The question was at which share of Te replaced by Se the band gap of WTe2 (single layer) reached 1.683 eV, within 0.020 eV. It was answered with PBEsol calculations in the unnamed plane-wave code. Runs were available for 0, 16.7, 66.7, 83.3 and 100 %, and only for these.

The search began at 83.3 %, which gave 1.494 eV.

Since the result was too low and a single run gave no direction, a second run followed at 100 %. The result was 1.687 eV.

Since this met the target within the tolerance, the search was complete after two runs.

Exactly 1.683 eV corresponded to about 99.7 %, by interpolation between the runs.